For Rh (fcc), the share of Rh replaced by Ag giving a volume per atom of 15.69 Å³ (within 0.20 Å³) is determined by PBEsol calculations in Quantum ESPRESSO 7.5. Calculations are available only at 0, 25, 50, 75 and 100 %.

The first run, at 0 %, gives 13.53 Å³.

With the value of the first run too low at the extreme setting, the search can proceed in one direction only. It continues with 50 %, giving 15.10 Å³.

A linear estimate from the last two runs gives about 69 %. The closest setting available is 75 %, which yields 15.82 Å³.

The result meets the target of 15.69 Å³ within tolerance, so the search stops here, after three runs.

The table lists every run above in the order carried out.

| share replaced (%) | volume per atom (Å³) |
|---|---|
| 0 | 13.53 |
| 50 | 15.10 |
| 75 | 15.82 |